Using MACE-MPA-0 in MACE, we calculate the elastic constant C44 of candidates from a set of 11 crystals that contain carbon, one at a time, until one lies within 5.00 GPa of 23.84 GPa. Earlier calculations give the volume per atom for each of the candidates, as listed below.

\begin{tabular}{lrr}
\hline
candidate & structure & volume per atom (Å³) \\
\hline
Zr3CN2 & P-3m1 & 12.49 \\
Hf3Nb2C5 & R-3m & 12.08 \\
ScInC3N6 & R3c & 14.22 \\
ZrHfSiC & P4/mmm & 16.23 \\
TaVC2 & P4/mmm & 10.20 \\
HfVSiC & R3m & 13.72 \\
Zr2Ti2CN3 & R-3m & 11.06 \\
FeRe2SnC & P4/mmm & 12.97 \\
TiTaNbC3 & I4mm & 10.93 \\
Zr2Ta2PC2N & P4/mmm & 12.82 \\
Al2Fe6C & P4/mmm & 10.99 \\
\hline
\end{tabular}

Among crystals that contain carbon, a larger volume per atom mostly goes with a lower elastic constant C44, according to earlier results. That helps us decide which candidate to try.

Our first candidate, Zr2Ta2PC2N, gives an elastic constant C44 of 89.01 GPa. Since the result is too high, the next candidate should have a larger volume per atom. We take ScInC3N6 (14.22 Å³) and get 25.04 GPa. With this result, the crystal we were after has been found.